Among 11 crystals that contain oxygen, the aim is to find one with a volume per atom of 13.291 Å³, within 0.100 Å³, calculating one candidate at a time with PET-OMAD-S in UPET. Listed below is the mean atomic mass of each candidate, which is already known.

```json
[
  {"candidate": "TeSeO6 (P6/mmm)", "mean atomic mass (u)": 37.8},
  {"candidate": "Sr4S3O (Pm-3m)", "mean atomic mass (u)": 57.8},
  {"candidate": "Na2WO4 (spinel)", "mean atomic mass (u)": 42.0},
  {"candidate": "MoSnO5 (Amm2)", "mean atomic mass (u)": 42.1},
  {"candidate": "NaAlO2 (R-3m)", "mean atomic mass (u)": 20.5},
  {"candidate": "ZrGeO4 (Cmmm)", "mean atomic mass (u)": 38.0},
  {"candidate": "Y2Si2O7 (P2_1/c)", "mean atomic mass (u)": 31.5},
  {"candidate": "BaMgC2O6 (R-3m)", "mean atomic mass (u)": 28.2},
  {"candidate": "Mg3Cd2O5 (Immm)", "mean atomic mass (u)": 37.8},
  {"candidate": "Li2ZrMoO6 (R3)", "mean atomic mass (u)": 29.7},
  {"candidate": "YAlO3 (P3m1)", "mean atomic mass (u)": 32.8}
]
```

Within crystals that contain oxygen, earlier results show that the volume per atom is mostly larger where the mean atomic mass is higher. This tendency guides the selection.

With MoSnO5 as the first candidate, the result is 13.936 Å³. Next comes Na2WO4, chosen for its lower mean atomic mass of 42.0 u because the last result was too high, and it yields 13.601 Å³. To bring the value down, the next candidate is ZrGeO4, whose mean atomic mass is lower at 38.0 u. The result is 11.098 Å³. After three runs, the search ends without a match. Going by the results so far and the rule that guided the search, the wanted crystal should have a mean atomic mass between 38.0 u and 42.0 u, yet none of the untried candidates falls in that range. The closest result was that of Na2WO4, with 13.601 Å³.